## Identifying a crystal with the required formation energy from among crystals that contain tellurium

The task is to find which of 15 crystals that contain tellurium has a formation energy of 0.27 eV/atom, to within 0.05 eV/atom. The formation energy is calculated for one candidate at a time with PBE in VASP. For guidance, the mean atomic mass of each candidate, already known, is tabulated below.

| candidate | structure | mean atomic mass (u) |
|---|---|---|
| CdPbTeSe | R3m | 131.5 |
| ReTe2 | Pa-3 | 147.1 |
| Y2GeTe4 | I-4m2 | 108.7 |
| CsTe2O6 | R-3m | 53.8 |
| MgMnTe2 | P-3m1 | 83.6 |
| In3SbTe5Se | Cm | 118.3 |
| Cd4Te3Se | R3m | 113.9 |
| Mg5Te4S | R3m | 66.4 |
| GeSnBi4Te8 | C2/m | 146.3 |
| MgHfCu2Te4 | I-4 | 105.0 |
| NaLiIn2Te2 | P-3m1 | 85.8 |
| Li3TlTe3 | Pm-3m | 86.9 |
| MoTe2Se9 | Cmmm | 88.5 |
| TeSe8 | P1 | 84.4 |
| NbSbTe5 | Pm | 121.8 |

In crystals that contain tellurium, earlier calculations show the formation energy tending to be higher when the mean atomic mass is higher. Candidates are chosen with this in mind.

First candidate: Y2GeTe4, giving a formation energy of -0.96 eV/atom. The value falls short of the target. We therefore moved to ReTe2, whose mean atomic mass is higher at 147.1 u, and obtained 0.25 eV/atom. That identifies the crystal sought. The search is complete after two runs.